I used PBE in VASP 6.6.1 to find which of 12 crystals of three elements reaches a transverse speed of sound of 0.94 km/s. The tolerance was 0.09 km/s, and each run covered one candidate. From earlier calculations we have the mean nearest-neighbour distance for each candidate:

| candidate | structure | mean nearest-neighbour distance (Å) |
|---|---|---|
| GaPO4 | I-4 | 1.5969 |
| Ba3CdF8 | Pm-3m | 2.5287 |
| TiNbH4 | P4/mmm | 1.9358 |
| Al4InSb5 | Imm2 | 2.7103 |
| Ga2InSb3 | P6_3mc | 2.7270 |
| CuAg3Br4 | P-43m | 2.5773 |
| LiMg2Pt | Heusler | 2.7817 |
| ScCuTe2 | P3m1 | 2.6695 |
| BiVO4 | Cmmm | 1.9613 |
| ScIn3O6 | P-3m1 | 2.1434 |
| CsTlI3 | cubic perovskite | 3.4055 |
| Al3CoRh2 | P-3m1 | 2.5303 |

Among crystals of three elements, a larger mean nearest-neighbour distance mostly goes with a lower transverse speed of sound. That is what earlier results show. It guided my choice here.

1. I started with Al3CoRh2, which gives 3.69 km/s.
2. The result is above the target. I moved to a crystal with a larger mean nearest-neighbour distance, CsTlI3 with 3.4055 Å. It comes out at 0.97 km/s.

This is the one. The search among the crystals stops here.